At which share of Cl replaced by Br does the longitudinal speed of sound of RbCl (rock salt) reach 2.824 km/s, within 0.030 km/s? Calculations with PBEsol in Quantum ESPRESSO answer this. The accessible settings are limited to 0, 25, 50, 75 and 100 %.

First run: 0 %, with 3.108 km/s. Since the first run, at an extreme setting, came out too high, only the settings on one side remain. Setting 25 % follows and gives 2.955 km/s. A straight line through the last two runs reaches the target at about 46 %. The nearest available setting, 50 %, gives 2.821 km/s. The result is within the tolerance, so the search stops here, after three runs.